Here's the question. We have 11 crystals that contain yttrium. Which one has an elastic constant C33 of 190.27 GPa, within 8.00 GPa? We calculate the elastic constant C33 with PET-OMat-S in UPET, one candidate at a time.

The table below shows the mean nearest-neighbour distance for each candidate. We have these from earlier calculations.

| candidate | mean nearest-neighbour distance (Å) |
|---|---|
| Y3Pt4 (R-3) | 2.86 |
| Y2Pd2SiTe (R3m) | 2.73 |
| YTa3Mn3Ge6 (P6mm) | 2.60 |
| YInN2 (P-3m1) | 2.40 |
| TbYZr2Cu4Ru4 (P3m1) | 2.71 |
| Y6ScInN8 (R-3m) | 2.41 |
| Y2GaN3 (I4/mmm) | 2.20 |
| YGa2Pt2 (I4/mmm) | 2.64 |
| Y4MnFe3Si4 (P-4m2) | 2.55 |
| Y2InN3 (I4/mmm) | 2.37 |
| LiY2ZnIn2 (P-6m2) | 2.92 |

Earlier results for crystals that contain yttrium show a pattern. Those with a larger mean nearest-neighbour distance mostly have a lower elastic constant C33. We use that to pick the next candidate. First candidate: YInN2. Result: 296.73 GPa. That's above the target. We go for a larger mean nearest-neighbour distance: YGa2Pt2, with 2.64 Å. Result: 192.18 GPa. 192.18 GPa for YGa2Pt2. That's close enough to 190.27 GPa, and we stop after two runs.